The aim is to find the share of N replaced by As at which the lattice parameter a of ScAlIn4N6 (P3m1) reaches 3.9569 Å, within 0.0400 Å. Calculations with PBEsol in the unnamed code answer this. Runs were possible only at the settings 0, 33.3, 66.7, 83.3 and 100 %.

We begin at 0 %. The result is 3.4556 Å. Since the first setting lies at one end of the range, a result that is too low leaves only one side open. The search moves to 33.3 %. This run gives 3.6081 Å. The direction was right, but the step was too small. A run at 83.3 % goes further and yields 4.1181 Å. A straight line through the last two runs reaches the target at about 67 %. The nearest available setting is 66.7 %. It gives 3.9779 Å. The result is within the tolerance. No further runs are needed.